Candidates: 14 crystals that contain niobium. Target density of states near the Fermi level 0.247 states/eV per atom ± 0.030 states/eV per atom. One calculation per candidate, MS2, VASP 6.6.1. Structures relaxed beforehand with r2SCAN. Candidates with their known mean atomic mass:

```
candidate       structure  mean atomic mass (u)
BaCaNb2O6          P4/mmm                    46
ZrNb3C4              Pmmm                    52
Nb2Cd3Sb4           P-43m                   112
Zr2TiNbSi2C2         Pmm2                    50
NbAlCuPt            F-43m                    95
Nb2Cd3P4            P-43m                    72
BaSrNb2O6          P4/mmm                    51
Zr3HfNbN5            Imm2                    62
NbW                  R-3m                   138
Nb4N3              I4/mmm                    59
TaNbWC3              I4mm                    82
NbN           zinc blende                    53
TaNbGe             I4/mmm                   115
Nb2NiPt              P2/m                   110
```

For crystals that contain niobium, earlier results give a trend: where the mean atomic mass is higher, the density of states near the Fermi level is mostly higher. The choice of candidates follows this.

1. Began with NbAlCuPt, which gives 0.558 states/eV per atom.
2. Too high, so the search moves to a lower mean atomic mass. Nb4N3, with 59 u, gives 0.385 states/eV per atom.
3. Above target. The next candidate, BaCaNb2O6, has a lower mean atomic mass of 46 u and returns 0.253 states/eV per atom.

Result for BaCaNb2O6: 0.253 states/eV per atom. Within tolerance. Search ends.